**Finding the strain along [010] under uniaxial stress that gives Al8Sb4As3P (C2) the wanted minimum direct gap**

The goal is a minimum direct gap of 1.94 eV for Al8Sb4As3P (C2), with a tolerance of 0.01 eV, and the setting we vary is the strain along [010] under uniaxial stress. Each run is an HSE06@PBE calculation in GPAW. Before these calculations, the crystal structures had already been relaxed with r2SCAN. Runs exist for -1.5, -0.75, 0, +0.75 and +1.5 %. Those are the only settings we can pick from.

We start at 0 % and get 1.81 eV.

The result is too low. To find out which direction helps, we make a second run at +1.5 %, which comes out at 1.94 eV.

That is within the tolerance, so the search ends here, after two runs.